We look for the biaxial strain in the (100) plane at which Cs2ZnCdO3 (Pc) has a band gap of 0.832 eV. A deviation of up to 0.007 eV is accepted. Each run is a PBEsol calculation with SIESTA. Runs are only possible at 0, +1, +2 and +3 %.

At +3 %, the first calculation gives 0.742 eV. Run one sat at the edge of the available settings. The value it gave was too low. So the search can only move one way from here. Next up is +2 %, which gives 0.788 eV.

A straight line through the last two runs reaches the target at about +1.0 %. The nearest available setting is +1 %, which gives 0.835 eV. The result falls within the tolerance. The search is done, with three runs in total.